Using r2SCAN in the unnamed plane-wave code, we calculate the change in volume per atom of AlNiCu (Imma) at several settings of the pressure, looking for the one that gives -2.8 % within 0.2 %. Runs are available at 1.5, 3, 4.5 and 6 GPa and at no other settings.

Our starting point is 4.5 GPa, which gives -2.5 %. Since the value is too high and one run gives no direction, we probe at 1.5 GPa. This gives -0.9 %. Wrong way. The next run goes to the other side, at 6 GPa, and yields -3.3 %. None of the available settings gives a result within the tolerance. The target of -2.8 % falls between the results for 4.5 GPa and 6 GPa, which are neighbours. The closest is 4.5 GPa, with -2.5 %. Linear interpolation between the two results suggests the target would be met at about 5.1 GPa.